Using Quantum ESPRESSO 7.5 at the PBEsol level, we calculate the minimum direct gap of 16 crystals of 5 elements one at a time until a value of 2.04 eV, within 0.09 eV, is found. Each candidate is listed below together with its mean atomic mass, which is known beforehand.

| candidate | structure | mean atomic mass (u) |
|---|---|---|
| YSc3In2B3N9 | P31m | 34 |
| BaCaZrTiO6 | F-43m | 41 |
| Li4Ti2SiPbO10 | P-4m2 | 29 |
| SrHfTiPbO6 | I-4 | 62 |
| Mg2Cd2TeSeS2 | Amm2 | 68 |
| MgSc2In2CdO8 | Pm | 42 |
| KCaNbPbO6 | F-43m | 48 |
| CsRbTiI3Br3 | C2 | 99 |
| SrZrHfPbO6 | F-43m | 66 |
| CsKY2Cd2N4 | I-42m | 63 |
| MgAlGa3CdSe8 | R3m | 72 |
| RbCaHfNbO6 | F-43m | 49 |
| TiSi2GeN4O2 | P1 | 26 |
| KLiTaNbSe6 | R3 | 79 |
| ZnGa2In2CdO8 | Pm | 48 |
| NaIn2CuTe2Se2 | C2 | 91 |

Previous results for crystals of 5 elements reveal an inverse correlation: those with a higher mean atomic mass mostly exhibit a smaller minimum direct gap. This informs the order of evaluation. The search starts with KLiTaNbSe6, yielding 0.55 eV. With the value too low, a lower mean atomic mass is sought, and MgSc2In2CdO8 (42 u) is selected. It returns 1.81 eV. Joining the two most recent results with a straight line indicates a mean atomic mass of roughly 35 u. YSc3In2B3N9, at 34 u, is the closest remaining choice and returns 2.12 eV. The result agrees with 2.04 eV within the tolerance, so this crystal is the one sought.